### Finding a crystal with a chosen formation energy among crystals that contain cobalt

Question: which of 11 crystals that contain cobalt has a formation energy of -0.958 eV/atom, within 0.040 eV/atom? The formation energy is calculated one candidate at a time with PBE in the unnamed code. Each candidate's mean nearest-neighbour distance is already known from earlier calculations, as listed below.

| candidate | structure | mean nearest-neighbour distance (Å) |
|---|---|---|
| TiAl2CoPt2 | Amm2 | 2.594 |
| CoSbO3 | R3 | 2.058 |
| FeCo7Ni8 | Fmmm | 2.459 |
| Nb3Co2NiSi3 | P3m1 | 2.394 |
| TiCo6Si3Pb3 | P3m1 | 2.476 |
| FeCo3 | Pmm2 | 2.486 |
| ZrCoP2 | P4/nmm | 2.440 |
| InFe2Co | P4/mmm | 2.634 |
| Co4Si3Ge | P2_1 | 2.331 |
| ScTaCo2 | P4/mmm | 2.658 |
| VCoSi2 | Pmmm | 2.486 |

In earlier results for crystals that contain cobalt, mean nearest-neighbour distance and formation energy mostly rise together: a larger mean nearest-neighbour distance goes with a higher formation energy. The next candidate is chosen on that basis.

Run 1, FeCo7Ni8: -0.012 eV/atom.

To bring the value down, CoSbO3 is chosen for its smaller mean nearest-neighbour distance (2.058 Å). Result: -0.949 eV/atom.

This crystal is the one that was looked for, and the search ends.